Target: a maximum zone-centre phonon frequency without LO shift of 659.17 cm⁻¹, within 20.00 cm⁻¹, among 11 crystals of space group Cm. Candidates are computed one by one using PET-MAD-S 1.6 in UPET 0.3.1.

Earlier calculations give the bulk modulus of each candidate:

```
candidate     bulk modulus (GPa)
Al8GaInP10                 78.00
GeSnTeS                    23.56
Al3Ga3P2N4                147.59
Ga3In3SbAs5                55.93
HfWN                      263.89
WMoBiP3                   147.09
Al3GaSb3P                  55.80
AlGaIn4P6                  69.01
Mg2Cd3Te3Se2               40.92
Cd2HgSeS2                  54.26
Mg10TeSe8S                 46.75
```

The choice is guided by earlier results for crystals of space group Cm: where the bulk modulus is higher, the maximum zone-centre phonon frequency without LO shift is mostly higher. Starting with WMoBiP3, the maximum zone-centre phonon frequency without LO shift comes out as 429.61 cm⁻¹. Too low. Next is HfWN, with the higher bulk modulus of 263.89 GPa, giving 652.79 cm⁻¹. That is within tolerance. This crystal is the one looked for, and the search ends.